It is asked which of 8 crystals that contain oxygen has a basal-plane product of resistivity and mean free path of 8.1 ×10⁻¹⁶ Ω m², within 0.9 ×10⁻¹⁶ Ω m². The basal-plane product of resistivity and mean free path is calculated with PBE in VASP for one candidate at a time.

The Fermi velocity of each candidate is known from earlier calculations and is listed in the table below.

| candidate | structure | mean Fermi velocity (×10⁵ m/s) |
|---|---|---|
| CoPtO2 | R-3m | 5.4 |
| Pt2O | CdI2 type | 3.0 |
| Ag2O | CdI2 type | 3.5 |
| Sn2O | CdI2 type | 8.8 |
| CaCuO2 | P4/mmm | 6.6 |
| CsO2 | I4/mmm | 0.8 |
| Nb2CO | P3m1 | 2.8 |
| VWCO | R3m | 4.0 |

The selection makes use of the observation, from earlier results for crystals that contain oxygen, that a higher Fermi velocity is mostly accompanied by a smaller basal-plane product of resistivity and mean free path.

A value of 12.7 ×10⁻¹⁶ Ω m² results for CaCuO2, the first candidate.

To lower the result, a crystal with a higher Fermi velocity is required, and Sn2O, with 8.8 ×10⁵ m/s, is selected. It gives 7.9 ×10⁻¹⁶ Ω m².

With this, the crystal that was sought has been found.